# Search for a target effective hole mass among crystals that contain scandium

Which of 11 crystals that contain scandium has an effective hole mass of 1.367 mₑ, within 0.070 mₑ? To answer this, the effective hole mass is calculated for one candidate at a time with PBEsol in SIESTA 5.4.2. Structural relaxation preceded the calculations and was carried out with PBE.

Known from earlier calculations, the minimum direct gap of the candidates is as follows.

| candidate | minimum direct gap (eV) |
|---|---|
| LaScO3 (P3m1) | 3.60 |
| YScInN3 (Imm2) | 1.44 |
| Sc4InN5 (R-3m) | 1.37 |
| ScAl3O6 (Cm) | 4.20 |
| Sc2AlGaO6 (R3) | 4.34 |
| YScAl2Ga4N8 (I-4m2) | 2.20 |
| Sc4GaN5 (R-3m) | 1.30 |
| LuScTa2O8 (P2) | 3.92 |
| KScZr2O6 (Amm2) | 3.63 |
| CaYScO4 (I4mm) | 3.51 |
| Sc2Zn2CdO6 (R3m) | 1.31 |

For crystals that contain scandium, earlier results indicate that the effective hole mass is mostly larger where the minimum direct gap is larger. This trend guides the choice.

The search starts with Sc4InN5, whose effective hole mass is found to be 0.394 mₑ.

Since the result falls short of the target, the next candidate is CaYScO4, with a larger minimum direct gap of 3.51 eV. Its result is 1.341 mₑ.

The result matches the target of 1.367 mₑ within the tolerance, so this is the crystal that was looked for.